Among 10 crystals of space group C222, one is sought whose band gap equals 2.3 eV within 0.1 eV. The candidates are calculated one after the other with revTPSS in VASP. All calculations use crystal structures that had previously been relaxed with PBEsol.

The candidates are listed below together with their known mean atomic mass.

| candidate | mean atomic mass (u) |
|---|---|
| Y3AlGa3InN8 | 45.6 |
| HfTi2SiO8 | 35.9 |
| Y3AlIn4N8 | 54.1 |
| HfTi2GeO8 | 39.6 |
| TaNb3O8 | 49.0 |
| Y3AlGa2In2N8 | 48.4 |
| Y3AlGa4N8 | 42.8 |
| W2MoSi6 | 70.2 |
| Si2GeO6 | 25.0 |
| Y3AlGaIn3N8 | 51.2 |

Among crystals of space group C222, the band gap has in earlier results mostly fallen as the mean atomic mass rises, and the search is guided accordingly. For TaNb3O8, the first candidate, the calculation gives 0.0 eV. The result lies below the target. The next choice is therefore Si2GeO6, whose mean atomic mass of 25.0 u is lower. Its result is 4.9 eV. The last two results, joined by a straight line, point to a mean atomic mass of about 37.7 u. The nearest candidate left is HfTi2SiO8 (35.9 u), which gives 2.3 eV. As this agrees with the target value of 2.3 eV within the tolerance, this crystal is the one sought.